# Search over biaxial strain in the (010) plane for a target minimum direct gap of ZnHgS2 (Cm)

At which biaxial strain in the (010) plane does the minimum direct gap of ZnHgS2 (Cm) reach 2.13 eV, within 0.01 eV? PBE0@PBE calculations in GPAW answer this. All crystal structures are those relaxed with r2SCAN before the present runs. The entries for this crystal cover -1.5, -0.75, 0, +0.75 and +1.5 % and no other settings.

Starting at +1.5 %, the run gives 1.98 eV.

Because the first run, at the end of the range, gave too low a value, all remaining candidates lie on one side. The next is 0 %, with a result of 2.13 eV. With this run the target of 2.13 eV is reached within the tolerance, after two runs in all.